Target uniaxial stress of Th3B2C3 (P2/m): search over strain along [001] under uniaxial stress

At which strain along [001] under uniaxial stress does the uniaxial stress of Th3B2C3 (P2/m) reach 3.5 GPa, within 0.7 GPa? This is determined by calculations with r2SCAN in the unnamed plane-wave code. No settings other than -2, -1, +1 and +2 % were considered in the calculations.

The search is started at -2 %, where -7.1 GPa is obtained. The next run used -1 %, which gave -3.5 GPa. This setting was chosen on the side indicated by physics, since more stretching needs more tensile stress and the preceding value was too low. The target is estimated at about +0.9 % by a straight line through the two latest runs. The nearest setting that can be used is +1 %, and it gives 3.2 GPa. The deviation from the target is within the tolerance. The search was therefore closed.